Searching films with (11-20) faces for a set ionisation energy

Which of 8 films with (11-20) faces had an ionisation energy of 5.583 eV, within 0.030 eV? We calculated one candidate after another with LDA in Quantum ESPRESSO. Values of band gap for all candidates were already available from earlier calculations:

```
candidate         crystal structure   film  band gap (eV)
InAlN2(11-20)                  P3m1  9.8 Å           1.06
MgZnSe2(11-20)                  R3m  6.1 Å           2.21
MgGaInO4(11-20)                 R3m  6.6 Å           1.92
Hg3TeS2(11-20)                 P3m1  8.5 Å           0.59
AlGa4P5(11-20)                  R3m  7.6 Å           1.09
Y2Ni2SiTe(11-20)                R3m  8.6 Å           0.17
ScZnAlO4(11-20)                 R3m  4.8 Å           2.93
Ga3As2N(11-20)                 P3m1  5.6 Å           0.59
```

For films with (11-20) faces, a larger band gap had mostly come with a higher ionisation energy in earlier results, so the search followed that trend.

1. We started with ScZnAlO4(11-20), which gave 6.021 eV.
2. This was too high, so the next candidate had a smaller band gap: MgZnSe2(11-20), at 2.21 eV. It gave 5.969 eV.
3. The value exceeded the target, so we moved to a smaller band gap and took MgGaInO4(11-20) (1.92 eV), which gave 6.391 eV.
4. The step to MgGaInO4(11-20) led away from the target, against expectation, so the band gap did not tell the whole story. The search continued. Since the result was too high, we chose InAlN2(11-20), with a smaller band gap of 1.06 eV. It gave 5.570 eV.

That matched the target of 5.583 eV, so the search stopped after four runs.